### Finding a crystal with a set formation energy among crystals of space group Cccm

This search runs through 13 crystals of space group Cccm one by one. It stops at a formation energy of -1.20 eV/atom, within 0.06 eV/atom. All calculations use PBE in VASP 6.6.1.

For every candidate, the mean atomic mass is already known:

| candidate | mean atomic mass (u) |
|---|---|
| TbMn2S4 | 56.7 |
| SrAl3Ga | 47.7 |
| PrFe2Se4 | 81.2 |
| Mn2Au2P | 107.0 |
| YSc2AlN4 | 32.7 |
| SnBi2Te4 | 149.6 |
| SrAl2S4 | 38.5 |
| Co2Ag2As | 81.7 |
| SmFe2S4 | 55.8 |
| Y2ScInN4 | 49.2 |
| SrCr2P2 | 50.7 |
| ScGeSbTe4 | 107.1 |
| SrIn2S4 | 63.6 |

Among crystals of space group Cccm, a higher mean atomic mass mostly goes with a higher formation energy. Earlier results show this. The choice of candidate follows it. The opening candidate, SrIn2S4, yields -1.04 eV/atom. That is too high. The next candidate has a lower mean atomic mass: SmFe2S4, at 55.8 u. It gives -1.20 eV/atom. This crystal fits the requirement. No further candidates are needed.